# Finding the right strain along [111] under uniaxial stress for a chosen maximum zone-centre phonon frequency without LO shift in AlIr (CsCl type)

At what strain along [111] under uniaxial stress does the maximum zone-centre phonon frequency without LO shift of AlIr (CsCl type) reach 295.5 cm⁻¹, to within 3.0 cm⁻¹? Calculations with MACE-MPA-0 in MACE 0.3.16 answer the question. The calculations can only be run at a fixed set of settings, however: -3, -2, -1 and 0 %.

The first run, at 0 %, gives 256.0 cm⁻¹. The search began at an extreme setting, and the result came out too low. That leaves settings on one side only. Trying -1 % next gives 274.6 cm⁻¹. The linear estimate from the two latest runs is about -2.1 %. Running at -2 %, the nearest possible setting, gives 295.0 cm⁻¹. This falls within the tolerance of the target, and the search ends after three runs.